**Worked example: finding the strain along [110] under uniaxial stress at which GeSn (I-4m2) reaches a chosen volume per atom**

In this exercise we ask at which strain along [110] under uniaxial stress the volume per atom of GeSn (I-4m2) reaches 24.19 Å³, within 0.02 Å³. We answer it with PBE calculations in VASP. The available settings are limited to 0, +1.2, +2.4 and +3.6 %.

Our first try is at 0 %, and it comes out at 23.79 Å³. The current value is too low, and stretching a crystal usually gives it more volume. Both together point to +1.2 % as the next setting. Running it gives 23.95 Å³.

The last step went the right way but not far enough, so we go further to +3.6 %. This gives 24.23 Å³. The target lies between the results at +1.2 % and +3.6 %, so we try +2.4 %, which lies between them. It gives 24.11 Å³. Neither +2.4 % nor +3.6 % gives a result within the tolerance, although the target of 24.19 Å³ lies between them and they are neighbouring settings. The nearer one is +3.6 %, at 24.23 Å³. If we join the two results with a straight line, the target is reached at about +3.2 %.